## Screening point defects in crystals that contain phosphorus for a target change in volume per atom

We sought, among 11 point defects in crystals that contain phosphorus, a crystal with a change in volume per atom of 2.918 % to within 0.200 %. Candidates were calculated one after another with GFN1-xTB using tblite. As a starting point, the table below lists the distance to the site's neighbours of each candidate as obtained in earlier calculations.

\begin{tabular}{lrrr}
\hline
candidate & crystal structure & defect & mean distance to neighbours (Å) \\
\hline
Al2AsP & R3m & Mg-doped, cell of 28 atoms & 2.51 \\
Al5In3P8 & Cm & Ge-doped, cell of 32 atoms & 2.46 \\
AlGa3In2P6 & Cm & 25\% Cd & 2.64 \\
AlGa3As3P & Amm2 & 16.7\% Cd & 2.62 \\
AlP & wurtzite & As-doped, cell of 36 atoms & 2.46 \\
AlIn5P6 & P-4m2 & O-doped, cell of 24 atoms & 2.37 \\
In6AsP5 & Cm & S-doped, cell of 24 atoms & 2.61 \\
B4PN3 & Pmm2 & C-doped, cell of 32 atoms & 1.62 \\
AlGaAsP & Pmm2 & 12.5\% Se & 2.54 \\
Al5GaAs3P3 & P3m1 & 8.33\% S & 2.43 \\
Ga2InAsP2 & I-4m2 & Te-doped, cell of 30 atoms & 2.70 \\
\hline
\end{tabular}

The choice of candidates was guided by earlier results for point defects in crystals that contain phosphorus, in which a larger distance to the site's neighbours mostly goes with a larger change in volume per atom.

The first candidate, Al5GaAs3P3 with 8.33% S, gives a change in volume per atom of 1.009 %.

Since the result is too low, Te-doped Ga2InAsP2, whose distance to the site's neighbours is larger at 2.70 Å, was calculated next, giving 2.969 %.

As this value matches the target within the tolerance, the search ends with this crystal, after two runs in total.